## Finding the biaxial strain in the (100) plane that gives LiTaO3 (C2/c) the wanted mean nearest-neighbour distance

Here's a search for the biaxial strain in the (100) plane at which LiTaO3 (C2/c) has a mean nearest-neighbour distance of 1.9723 Å (tolerance 0.0010 Å). All runs are PBE, done in VASP 6.6.1. The calculations can only be done at -3, -2, -1 and 0 %. Any answer has to come from that set.

Starting at -3 %, the result is 1.9538 Å. As the value is too low and stretching a crystal usually moves its atoms apart, the search shifts to -1 %. That run gave 1.9691 Å. Still not there, though the change went the right way. The next run, at 0 %, gives 1.9745 Å. No setting hits the target here. -1 % and 0 % are neighbours, and 1.9723 Å lies between their results, but neither lands within the tolerance. The closest is 0 %, with 1.9745 Å. A straight line between the two results reaches 1.9723 Å at about -0.4 %.

All of the runs mentioned so far are collected here, oldest first:

| strain (%) | mean nearest-neighbour distance (Å) |
|---|---|
| -3 | 1.9538 |
| -1 | 1.9691 |
| 0 | 1.9745 |